# Co3NiGe2 (Pm): share of Ge replaced by Si needed for a chosen density of states near the Fermi level

Target: a density of states near the Fermi level of 0.586 states/eV per atom for Co3NiGe2 (Pm), within 0.004 states/eV per atom, to be reached by adjusting the share of Ge replaced by Si. Runs use r2SCAN in VASP. Runs are possible only at 0, 25, 50, 75 and 100 %.

Run one is at 100 % and gives 0.526 states/eV per atom. 50 % comes next, because the first run, made at an extreme setting, gave too low a value and left settings on one side only. Result: 0.560 states/eV per atom. The last step went the right way but not far enough, so the next run is at 25 %, further on. It gives 0.589 states/eV per atom. Close enough to 0.586 states/eV per atom, and the search stops here. Exactly 0.586 states/eV per atom would need about 27.6 %, interpolated between the runs.